At which biaxial strain in the (0001) plane does ScVTe2Se2 (P-6m2) have a maximum atomic spin moment of 0.909 μB? A deviation of up to 0.006 μB is accepted. The search uses LDA calculations run in CP2K. Before these calculations, all structures were relaxed with PBE+D3(BJ). The set of accessible settings is limited to -1, 0, +1 and +2 %.

The search starts at +2 %. The result is 1.029 μB. Run 1 used the outermost setting. The value was above the target. Settings past this end do not exist. The search therefore continues inward with 0 %. This run gives 0.956 μB.

By a straight line through the last two points, the target lies near -1.3 %. -1 % is the nearest setting available. It yields 0.908 μB. The tolerance is met. The search concludes with three runs in total.